Tuning the density of GaP (zinc blende) by strain along [110] under uniaxial stress

We want the strain along [110] under uniaxial stress at which GaP (zinc blende) has a density of 4.188 g/cm³, to within 0.004 g/cm³. The runs below use PBEsol in VASP 6.6.1. Keep in mind that the calculations are available at -2, -1, 0, +1 and +2 % and at no other settings.

Run 1 is at 0 % and yields 4.165 g/cm³. The current value is too low, and stretching a crystal usually lowers its density. This points to -1 % as the next setting. The run gives 4.188 g/cm³. This is acceptably close to the target of 4.188 g/cm³, so the search is complete.